# The minimum direct gap of crystals that contain oxygen: a search for a given value

Which of 14 crystals that contain oxygen has a minimum direct gap of 6.811 eV, within 0.200 eV, is examined here with r2SCAN+D3(BJ) in VASP 6.6.1, the minimum direct gap being calculated for one candidate at a time. The geometries used here had been obtained beforehand by relaxation with PBE. Each candidate's mean atomic mass, already known, is given in the table below.

```
candidate         mean atomic mass (u)
SnO2 (I-4)                        50.2
Li2CO3 (C2/c)                     12.3
CdSO4 (Pmn2_1)                    34.7
La2O3 (P-3m1)                     65.2
SiGeSn2O8 (P2/m)                  38.8
Al2O3 (R-3c)                      20.4
AlGa3O6 (R3)                      33.2
In2O3 (R-3c)                      55.5
SiO2 (I4_1/amd)                   20.0
ZnCd3O4 (P-43m)                   58.3
SiO2 (P3_221)                     20.0
MgZn2O3 (P6_3mc)                  33.8
CdSnO3 (Pnma)                     55.8
SiO2 (C2/c)                       20.0
```

Earlier results for crystals that contain oxygen show that those with a higher mean atomic mass mostly have a smaller minimum direct gap. This trend was used to guide the choice of candidates.

For In2O3, the first crystal calculated, the minimum direct gap comes out as 1.601 eV.

The result lies below the target. Accordingly, SiO2 (I4_1/amd), whose mean atomic mass of 20.0 u is lower, is calculated next and gives 7.351 eV.

The last two results, joined by a straight line, indicate a mean atomic mass of approximately 23.3 u. The candidate closest to this, Al2O3 (20.4 u), gives 6.686 eV.

The target of 6.811 eV is reached within the tolerance, and the search was completed after three runs with this crystal.